In this section, the biaxial strain in the (0001) plane was sought at which the density of ZrSiC2 (P3m1) reached 4.38 g/cm³ to within 0.01 g/cm³. The runs were made with MACE-MPA-0 in MACE 0.3.16. No settings other than -1.5, -0.75, 0, +0.75 and +1.5 % could be used for the runs.

At 0 %, the first calculation yielded 4.42 g/cm³.

Because stretching a crystal usually lowers its density, and the value up to this point was too high, +0.75 % was taken as the next setting. It yielded 4.38 g/cm³. The result was therefore close enough to the target of 4.38 g/cm³, and no further runs were made.